Among 11 films that contain tantalum, we look for one whose ionisation energy lies within 0.100 eV of 4.768 eV. The calculations use Quantum ESPRESSO at the PBE level, one candidate at a time. Earlier calculations give the following values of band gap for the candidates.

```
candidate,crystal structure,film,band gap (eV)
YTaO4(010),P2/c,5.5 Å,4.7
Ba2ScTaS6(11-20),R-3,7.1 Å,1.6
TaSiC2(11-20),P6_3mc,6.4 Å,0.2
TaNO(001),P2_1/c,10.3 Å,1.9
LaTaSi2O8(100),I-4m2,6.9 Å,3.1
Ta2O5(010),Pmmn,6.6 Å,2.0
Ta3N5(001),Cmcm,15.5 Å,1.3
TaAlO4(110),I4_1md,6.9 Å,3.4
LiTaO3(0001),R-3,14.5 Å,4.5
CaTa2O6(100),P4_2/mnm,9.8 Å,3.0
LaTaN2F2(110),Cmc2_1,7.5 Å,2.7
```

Among films that contain tantalum, a larger band gap has mostly gone with a higher ionisation energy in earlier results. The search uses this to decide which candidate to try.

The search starts with TaSiC2(11-20). Its ionisation energy comes out at 4.210 eV. The result lies below the target. We therefore move to a larger band gap and try Ta3N5(001) (1.3 eV), which gives 4.788 eV. The value is close enough to 4.768 eV, so this is the crystal required.